What we set out to find was the share of Y replaced by Ti that brought the shear modulus of YN (rock salt) to 155.58 GPa within 3.00 GPa, using PBEsol calculations in VASP. Only the settings 0, 25, 50, 75 and 100 % are admissible for the calculations.

We started at 100 % and got 187.78 GPa.

That first run, at the outermost setting, gave a value that was too high. Nothing lay past it, so we went the other way to 50 %, and the result was 155.48 GPa. That was within the tolerance, so we stopped there.